This section searches 13 crystals of space group Pnma for one with an effective electron mass of 0.595 mₑ. A deviation of 0.040 mₑ is allowed. Each candidate is calculated separately with PBE in VASP 6.6.1.

For each candidate, the band gap is already known from earlier work. The table shows these values.

| candidate | band gap (eV) |
|---|---|
| NbTlS3 | 0.56 |
| ZrPbS3 | 1.35 |
| HfSO5 | 4.19 |
| KSn3P3 | 1.07 |
| LaYO3 | 4.42 |
| CdCO3 | 2.55 |
| LaSeBr | 1.59 |
| SrCaGe | 0.45 |
| HfSeO5 | 2.72 |
| ZrSO5 | 3.76 |
| HfTeO5 | 1.41 |
| Na2O | 1.77 |
| Bi2S3 | 1.38 |

Among crystals of space group Pnma, a larger band gap mostly goes with a larger effective electron mass. This is known from earlier results. It helps us choose the next candidate.

I started with HfSeO5. The calculation gives 0.646 mₑ. Since the value is too high, the search moves to a smaller band gap. The next candidate is CdCO3, with 2.55 eV. It gives 0.588 mₑ. The target of 0.595 mₑ is met within the tolerance. The search over crystals took two runs.